### Dependence of the density of SiO2 (rutile) on the biaxial strain in the (100) plane

To determine the biaxial strain in the (100) plane at which SiO2 (rutile) attains a density of 4.32 g/cm³, within 0.01 g/cm³, a series of PET-OMAD-S+D3(BJ) calculations was carried out in UPET 0.3.1. Only the settings -1.6, -0.8, 0, +0.8 and +1.6 % can be examined, as the runs are restricted to these values.

A first run at 0 % produces 4.29 g/cm³.
It is known that stretching a crystal usually lowers its density. As the result so far was too low, the search continued with -1.6 %, yielding 4.37 g/cm³.
A straight line through the last two results reaches the target at about -0.60 %. The nearest available setting is -0.8 %, which gives 4.32 g/cm³.
This lies within the tolerance, and the search ended there.